**Choice of pressure for a set density of Zr2TiPb3O9 (Cmmm)**

The question is at which pressure the density of Zr2TiPb3O9 (Cmmm) reaches 8.85 g/cm³, within 0.03 g/cm³. Calculations with LDA in CP2K answer it. Each run must use one of the settings 0, 3, 6 and 12 GPa.

The first run, at 0 GPa, gives 8.35 g/cm³.

The value so far is too low. It is known that pressure raises the density. The next setting is chosen on the side this points to. That setting is 3 GPa. It gives 8.49 g/cm³.

A linear estimate from the last two runs puts the target near 10.7 GPa. The run is made at 12 GPa, the closest setting. The result is 8.86 g/cm³.

This lies within the tolerance, and the search ends.